Which biaxial strain in the (100) plane gives VCoSi (Pnma) a mean nearest-neighbour distance of 2.300 Å, within 0.002 Å? Each run is a PBE calculation in GPAW. The available settings are -3, -2, -1 and 0 %, and no runs can be made at other values.

First run at 0 %: 2.340 Å. Current value: too high. It is known that stretching a crystal usually moves its atoms apart. This points to -2 % as the next setting, and it gives 2.312 Å. A straight line through the last two runs reaches the target at about -2.9 %. Nearest available setting: -3 %, giving 2.299 Å. This meets the target within the tolerance, and no further runs are needed.

The table gives every run in the order it was carried out.

```
strain (%)	mean nearest-neighbour distance (Å)
0	2.340
-2	2.312
-3	2.299
```